The question is which biaxial strain in the (0001) plane gives MgZn3O4 (P3m1) a strain normal to the plane of 0.5 %, within 0.1 %. It was answered by calculations with PBEsol in Quantum ESPRESSO. Bear in mind that we can only look at -1, -0.5, +0.5 and +1 %, since those are the settings for which runs can be done here.

At +0.5 %, the starting point, the result is −0.6 %.

The value so far is too low. Since a crystal that is stretched in a plane usually gets thinner across it, the next setting to try is −1 %, which gives 1.0 %.

A straight-line estimate through the last two runs lands at about −0.53 %. Since −0.5 % is the nearest available setting, that was run next, giving 0.5 %.

That meets the target within the tolerance, which ends the search after three runs.